The aim here is to find the pressure at which the mean nearest-neighbour distance of Cd5Te3Se2 (I-4m2) reaches 2.6852 Å within 0.0030 Å, using PBEsol calculations in SIESTA. Runs are available at 0, 1, 2, 3 and 4 GPa and at no other settings, which means the setting in question can only be one of these.

The first run, at 0 GPa, gives 2.7346 Å. It is known that pressure usually brings the atoms closer together. With the current value too high, this pointed the search toward 2 GPa, and the run there gave 2.6994 Å. A straight line through the last two runs reaches the target at about 2.8 GPa, so the nearest available setting, 3 GPa, is taken next and gives 2.6838 Å. The result is within the tolerance of the target, which concludes the search.

For reference, the runs discussed so far are listed below in chronological order.

| pressure (GPa) | mean nearest-neighbour distance (Å) |
|---|---|
| 0 | 2.7346 |
| 2 | 2.6994 |
| 3 | 2.6838 |